We now seek, among 10 tellurium vacancies in crystals that contain tellurium, a crystal with a defect formation energy of 1.88 eV, allowing 0.04 eV. The defect formation energy is obtained with r2SCAN in GPAW for one candidate after another. We begin from the outward shift of the neighbours of the candidates, available from earlier calculations and listed below.

| candidate | crystal structure | defect | mean outward shift of neighbours (Å) |
|---|---|---|---|
| Nb3Te4 | P6_3/m | Te vacancy (6-fold site), cell of 27 atoms | 0.02 |
| Ga2Te5 | I4/m | Te vacancy (3-fold site), cell of 27 atoms | -0.33 |
| WTeSe | – | Te vacancy, sheet, cell of 35 atoms | -0.10 |
| GeSb2Te2Se2 | – | Te vacancy (3-fold site), sheet, cell of 27 atoms | -0.17 |
| Ge4SnTe3Se2 | Cm | Te vacancy (site 1 of 3), cell of 29 atoms | -0.30 |
| GeTe | R3m | Te vacancy, cell of 31 atoms | -0.25 |
| Li2Cu2TeSe | P4mm | Te vacancy, cell of 23 atoms | -0.13 |
| KInTe2 | I4/mcm | Te vacancy, cell of 31 atoms | -0.28 |
| Ga7Te10 | R32 | Te vacancy (site 1 of 5), cell of 33 atoms | -0.37 |
| K2Te | antifluorite | Te vacancy, cell of 23 atoms | 0.03 |

In earlier results for tellurium vacancies in crystals that contain tellurium, the crystals whose outward shift of the neighbours is larger mostly have a defect formation energy that is lower. This trend guides the choice.

The first candidate is the Te vacancy in Ga2Te5, whose defect formation energy comes out as 2.24 eV. Too high. Following the rule of thumb, we choose the Te vacancy in GeTe, whose outward shift of the neighbours of -0.25 Å is larger, and find 2.40 eV. Against expectation, the Te vacancy in GeTe ends up further from the target. The outward shift of the neighbours is a guide, not a law, and the search continues. Since the value is too high, the next candidate is the Te vacancy in Li2Cu2TeSe, with a larger outward shift of the neighbours of -0.13 Å. Its result is 2.30 eV. Since the value is too high, the next candidate is the Te vacancy in Nb3Te4, with a larger outward shift of the neighbours of 0.02 Å. Its result is 1.90 eV. Its result lies within the tolerance of the target, so this is the crystal sought, found after four runs.